**Searching crystals of three elements for a set minimum direct gap**

Of 8 crystals of three elements, we looked for one with a minimum direct gap of 1.4 eV to within 0.1 eV, calculating the minimum direct gap with vdW-DF-cx in VASP for one candidate at a time. Structural relaxation had been done separately, with HSE06. The table gives the mean atomic mass of each candidate, known in advance.

| candidate | mean atomic mass (u) |
|---|---|
| ScVO4 (I4_1/a) | 26.6 |
| CdSiP2 (I-42d) | 50.6 |
| TaZn2N3 (Cmc2_1) | 59.0 |
| MgGeO3 (R-3) | 29.0 |
| InCuO2 (R-3m) | 52.6 |
| ScTaO4 (P2/c) | 48.3 |
| MgCN2 (P6_3/mmc) | 16.1 |
| ZnBeTe2 (I-42d) | 82.4 |

The choice was guided by earlier results for crystals of three elements: a higher mean atomic mass mostly went with a smaller minimum direct gap. For the first candidate, InCuO2, the minimum direct gap came out as 0.8 eV. To bring the value up, we picked CdSiP2, with a lower mean atomic mass of 50.6 u, and obtained 1.3 eV. With this result the crystal was identified, and the search was complete.